**Searching films that contain boron for a given electron affinity**

I have 10 films that contain boron to choose from and want one with an electron affinity of 3.9 eV, within 0.1 eV. The electron affinity is calculated with LDA in SIESTA, candidate by candidate. The crystal structures used here had already been relaxed with PBEsol. For each candidate, the band gap is known from earlier calculations and is given here.

| candidate | crystal structure | film | band gap (eV) |
|---|---|---|---|
| B2SbAs(11-20) | R3m | 8.9 Å | 0.31 |
| InBSbN(11-20) | R3m | 3.6 Å | 1.34 |
| AlBPN(010) | Cm | 7.7 Å | 0.34 |
| GaBP2(11-20) | P3m1 | 7.0 Å | 0.90 |
| InB2P3(100) | Imm2 | 6.8 Å | 0.67 |
| AlBAsN(11-20) | R3m | 4.9 Å | 0.30 |
| AlB3N4(11-20) | P3m1 | 6.7 Å | 2.26 |
| NaBH4(001) | P4_2/nmc | 14.5 Å | 5.92 |
| InBAs2(11-20) | R3m | 5.7 Å | 0.42 |
| AlBN2(010) | Cm | 4.1 Å | 1.17 |

I choose the next candidate using a trend from earlier results: in films that contain boron, a larger band gap mostly comes with a smaller electron affinity. My first calculation is for AlBPN(010), and it gives 4.3 eV. That is too high, so I turn to a crystal with a larger band gap: GaBP2(11-20), whose band gap is 0.90 eV. It gives 4.4 eV. I expected GaBP2(11-20) to come closer, but its result moved away from the target. The band gap is clearly not all that counts, so I continue. To bring the value down, I go to a crystal with a larger band gap: InBSbN(11-20) (1.34 eV). It gives 3.6 eV. The linear estimate from the last two results is a band gap of about 1.18 eV. Among the remaining crystals, AlBN2(010) with 1.17 eV is nearest, and its result is 4.0 eV. This crystal meets the requirement, so no further candidates need to be checked.